# Search for a target longitudinal speed of sound among crystals that contain gallium

Among 9 crystals that contain gallium, one with a longitudinal speed of sound of 5.4 km/s, to within 0.1 km/s, is sought. Each candidate is calculated in turn with PET-MAD-S 1.6 in UPET.

Earlier calculations provide the mean nearest-neighbour distance of all candidates. They are listed here.

```json
[
  {"candidate": "Ga6SbPTe4 (C2/m)", "mean nearest-neighbour distance (Å)": 2.7395},
  {"candidate": "Ga2Au2SeS3 (Pm)", "mean nearest-neighbour distance (Å)": 2.4351},
  {"candidate": "AlGaS3 (Cc)", "mean nearest-neighbour distance (Å)": 2.2339},
  {"candidate": "AlGaRh2 (Heusler)", "mean nearest-neighbour distance (Å)": 2.5867},
  {"candidate": "AlGaB2As4 (P-42m)", "mean nearest-neighbour distance (Å)": 2.2207},
  {"candidate": "Ga2Tl2SeS3 (Pm)", "mean nearest-neighbour distance (Å)": 2.4784},
  {"candidate": "Al5GaSbAs3P2 (Cm)", "mean nearest-neighbour distance (Å)": 2.4321},
  {"candidate": "Ga2BiN3 (Cm)", "mean nearest-neighbour distance (Å)": 1.9939},
  {"candidate": "GaInN2 (P3m1)", "mean nearest-neighbour distance (Å)": 1.9953}
]
```

The choice among crystals that contain gallium is guided by earlier results. Within crystals that contain gallium, a larger mean nearest-neighbour distance mostly comes with a lower longitudinal speed of sound. The first candidate is AlGaB2As4, with a longitudinal speed of sound of 6.1 km/s. The result exceeds the target. Al5GaSbAs3P2, whose mean nearest-neighbour distance is larger at 2.4321 Å, follows and gives 5.7 km/s. The last two results, joined by a straight line, point to a mean nearest-neighbour distance of about 2.5907 Å. AlGaRh2, at 2.5867 Å, is the closest left and gives 5.6 km/s. Too high, so the search moves to a larger mean nearest-neighbour distance. Ga6SbPTe4, with 2.7395 Å, gives 3.9 km/s. Closest result: AlGaRh2, with 5.6 km/s. According to the results and the search rule, the wanted mean nearest-neighbour distance lies between 2.5867 Å and 2.7395 Å. None of the untried candidates has a value there.